### Which of the crystals of space group P6/mmm has the wanted density

The question was which of 11 crystals of space group P6/mmm reaches a density of 6.01 g/cm³ within 0.40 g/cm³, and we answered it by calculating one candidate at a time with PBE in the unnamed code.

The mean atomic mass, already known for every candidate, is listed below.

\begin{tabular}{lr}
\hline
candidate & mean atomic mass (u) \\
\hline
ZnS3 & 40.4 \\
Os3H2 & 114.5 \\
BiSb2O2 & 96.9 \\
GaAs & 72.3 \\
Ta4O & 148.0 \\
Nb2C3 & 44.4 \\
CuMo2 & 85.1 \\
Cs3Pb2S3 & 113.7 \\
W2I & 164.9 \\
La5O & 118.4 \\
LiTaO2 & 55.0 \\
\hline
\end{tabular}

Among crystals of space group P6/mmm, a higher mean atomic mass has mostly gone with a higher density in earlier results, and this guides which candidate to try.

The search began with Nb2C3, with a result of 4.80 g/cm³.

The result is under the target, so the next choice was LiTaO2, with its higher mean atomic mass of 55.0 u. It gives 5.42 g/cm³.

The last two results, taken on a straight line, call for a mean atomic mass near 65.1 u, and the best match remaining, GaAs with 72.3 u, gives 6.26 g/cm³.

The target, 6.01 g/cm³, is thus matched within the tolerance, and the search ends with this crystal after three runs.